### The biaxial strain in the (001) plane required for a prescribed density in PtSnS4 (C2/m)

For PtSnS4 (C2/m), I determine with PBE+D3(BJ) calculations in GPAW the biaxial strain in the (001) plane at which the density comes to 6.120 g/cm³ within 0.020 g/cm³. For this question I was limited to -1.5, 0, +1.5 and +3 %.

I start at 0 % and obtain 6.001 g/cm³.

At this point my result was too low. It is known that stretching a crystal usually lowers its density, so the next setting I chose was −1.5 %, and it yielded 6.131 g/cm³. The result agrees with 6.120 g/cm³ within the tolerance, which concluded the search. In total I made two runs.